Among 11 crystals that contain hafnium, a crystal is sought whose band gap lies within 0.20 eV of 3.68 eV. The band gap is obtained candidate by candidate from rSCAN calculations in GPAW 26.7.0. The geometries were not relaxed in the present calculations. They had been relaxed earlier with PBEsol.

The mean atomic mass of each candidate is already known and is listed in the following table.

```
candidate              mean atomic mass (u)
CaHfAg2Sn4 (P4/mmm)                   113.6
HfTi3Ni4Si4 (P-43m)                    55.8
ZrHf2TiO8 (I-42m)                      52.0
HfAlTlAs2 (P-4m2)                     111.9
ZrHf3O8 (P-42m)                        62.9
Zr2Hf2TeSe3S4 (P1)                     86.0
ScHf2TaO8 (I-4)                        59.2
SrHfO3 (I4/mcm)                        62.8
HfFeSe (half-Heusler)                 104.4
ZrHf2TiS8 (I-42m)                      62.7
ZrHf3Si8 (C222)                        70.9
```

Among crystals that contain hafnium, earlier results indicate that a higher mean atomic mass mostly goes with a smaller band gap. The selection of candidates is guided accordingly.

The first candidate is HfAlTlAs2, whose band gap comes out as 0.00 eV.

The last result is too low, so a crystal with a lower mean atomic mass was taken next: ZrHf3Si8, with a mean atomic mass of 70.9 u. It gave 0.00 eV.

The result lies below the target. Accordingly, HfTi3Ni4Si4 was selected, whose mean atomic mass of 55.8 u is lower. Its calculation yielded 0.88 eV.

Since the value falls short of the target, the next candidate was chosen with a lower mean atomic mass. This is ZrHf2TiO8, at 52.0 u, and the result was 3.81 eV.

This crystal meets the requirement, and the search is accordingly closed.